The target is a band gap of 0.89 eV for CdTe (zinc blende), within 0.01 eV. The setting to vary is pressure. Each run uses PBEsol in VASP. The settings at which a calculation may be performed are restricted to 0, 1, 2 and 4 GPa.

The first run is at 0 GPa. It gives 0.65 eV. An end setting was tried first, and the value was too low. The remaining settings all lie on one side of it. Next comes 1 GPa, which gives 0.71 eV. A linear estimate from the last two runs points to about 4.0 GPa. The run at 4 GPa is the nearest possible. Its value is 0.89 eV. This result is within the tolerance. In total the search used three runs.